### Screening of crystals that contain silicon for a target value of minimum direct gap

For 14 crystals that contain silicon, the task is to find one whose minimum direct gap equals 6.073 eV within 0.200 eV, by calculating the minimum direct gap of single candidates in GPAW with PBE0@PBE. Prior to these calculations, the structures had been relaxed using PBE. The mean atomic mass is known for all candidates, as shown in the table.

| candidate | structure | mean atomic mass (u) |
|---|---|---|
| GeSiO3 | cubic perovskite | 29.7 |
| ZrSi2N4 | Pm | 29.1 |
| Ag2SiF6 | Fm-3m | 39.8 |
| SiGeSnS6 | Cc | 45.8 |
| Si7Ge3 | Cm | 41.4 |
| MgSiO3 | C2/c | 20.1 |
| SiSb2O5 | Cmc2_1 | 44.0 |
| ZnSiO3 | Ibam | 28.3 |
| Zr3Si3N8 | Pm | 33.6 |
| Si3SnO8 | Fmm2 | 27.6 |
| SiC | wurtzite | 20.0 |
| HfSi5N8 | R-3m | 30.8 |
| Si7Sn | P-43m | 39.4 |
| SiO2 | C2 | 20.0 |

For crystals that contain silicon, earlier results indicate that the minimum direct gap is mostly smaller where the mean atomic mass is higher. The candidates are chosen on this basis. MgSiO3 was calculated first and yielded 7.280 eV. To bring the value down, the search moved to a higher mean atomic mass: Si3SnO8, with 27.6 u, gave 6.026 eV. The target of 6.073 eV is thereby met within the tolerance, and this crystal is identified as the one sought.